To determine at which strain along [001] under uniaxial stress the mean nearest-neighbour distance of GeO2 (rutile) comes to 1.8485 Å (within 0.0020 Å), we performed a series of rigid-ion Morse calculations with LAMMPS. Runs can be carried out only at -4.5, -3, -1.5 and 0 %, with no intermediate settings.

A first calculation at 0 % gives a value of 1.8961 Å. With the current value too high, the choice of the next setting follows from the fact that stretching a crystal usually moves its atoms apart. Accordingly, −3 % is calculated next and yields 1.8647 Å.

According to a linear estimate from the last two runs, the target is reached at about −4.5 %. At −4.5 %, the closest available setting, we find 1.8499 Å. Since this is within the tolerance, the search is complete after three runs.

For completeness, every run discussed in this section is collected in the following table in chronological order.

| strain (%) | mean nearest-neighbour distance (Å) |
|---|---|
| 0 | 1.8961 |
| −3 | 1.8647 |
| −4.5 | 1.8499 |